### Finding a crystal with a wanted lattice parameter a among crystals with the spinel structure

A lattice parameter a of 9.74 Å, within 0.10 Å, is wanted from one of 10 crystals with the spinel structure. Calculations with PET-OMat-S in UPET 0.3.1 test the candidates one after another.

The mean atomic mass is already known for each candidate.

| candidate | mean atomic mass (u) |
|---|---|
| Mn2ZnTe4 | 97.95 |
| Cr2NiS4 | 41.56 |
| Y2CdSe4 | 86.59 |
| Co2NiS4 | 43.54 |
| Mg2GeO4 | 26.46 |
| Co2CuO4 | 35.06 |
| Ge2SiN4 | 32.77 |
| In2NiO4 | 50.33 |
| CrGa2O4 | 36.49 |
| ZnCr2S4 | 42.52 |

Earlier results for crystals with the spinel structure link the two properties: a higher mean atomic mass usually means a larger lattice parameter a. We use this to choose.

We start with ZnCr2S4, which gives 10.04 Å. That is too high. So we take a crystal with a lower mean atomic mass: CrGa2O4, at 36.49 u. It gives 8.60 Å. A straight line through the last two results puts the target at a mean atomic mass of about 41.26 u. The closest remaining candidate is Cr2NiS4, at 41.56 u. It gives 9.71 Å. This crystal fits. No further candidate is needed.